Which of the 11 crystals that contain lead has a Debye temperature of 207 K, give or take 4 K? I checked one candidate at a time with PET-OMAD-S calculations in UPET.

Each candidate's mean atomic mass was known in advance:

```json
[
  {"candidate": "Si2Ge3Pb", "structure": "Cm", "mean atomic mass (u)": 80.2},
  {"candidate": "Si5Ge5PbC", "structure": "Cm", "mean atomic mass (u)": 60.2},
  {"candidate": "CdPbSe2", "structure": "P4/mmm", "mean atomic mass (u)": 119.4},
  {"candidate": "WPb2", "structure": "P6_222", "mean atomic mass (u)": 199.4},
  {"candidate": "MoPbO4", "structure": "I4_1/a", "mean atomic mass (u)": 61.2},
  {"candidate": "CdPb2S3", "structure": "P-3m1", "mean atomic mass (u)": 103.8},
  {"candidate": "MgPb4Te2Se3", "structure": "R3m", "mean atomic mass (u)": 134.5},
  {"candidate": "Pb8Te7Se", "structure": "Fmm2", "mean atomic mass (u)": 164.4},
  {"candidate": "Ba3PbO", "structure": "Pm-3m", "mean atomic mass (u)": 127.0},
  {"candidate": "GePb5C4", "structure": "P3m1", "mean atomic mass (u)": 115.7},
  {"candidate": "GeSn2Pb", "structure": "Pm", "mean atomic mass (u)": 129.3}
]
```

For crystals that contain lead, previous results suggest that the mean atomic mass and the Debye temperature mostly move in opposite directions. Candidates with a higher mean atomic mass should therefore have a lower Debye temperature, and I chose on that basis.

1. First up was MoPbO4, with a result of 259 K.
2. Too high, so I picked CdPb2S3, whose mean atomic mass of 103.8 u is higher. Its result was 208 K.

That matches the target of 207 K, so the search among the crystals ended here after two runs.